This section finds the biaxial strain in the (0001) plane giving NbCo6W (P-6m2) a mean nearest-neighbour distance of 2.423 Å, within 0.004 Å, using PBEsol calculations in VASP 6.6.1. No runs are provided outside the set -2.4, -1.2, 0, +1.2 and +2.4 %.

Run 1: 0 %, result 2.452 Å. −1.2 % is chosen next. The value so far is too high, and stretching a crystal usually moves its atoms apart. The run with −1.2 % gives 2.426 Å. This is within the tolerance, and the search ends.